At which strain along [001] under uniaxial stress does La2Zr2O7 (Fd-3m) have a density of 6.00 g/cm³, to within 0.01 g/cm³? We address this with PET-OMAD-S calculations in UPET. Calculations could be carried out at -2.4, -1.6, -0.8 and 0 % and at no other settings.

We begin at 0 %. The result is 5.96 g/cm³. The value obtained so far is too low. Since stretching a crystal usually lowers its density, the search moves to −0.8 %. This run gives 6.00 g/cm³. The result is within the tolerance. No further runs are needed.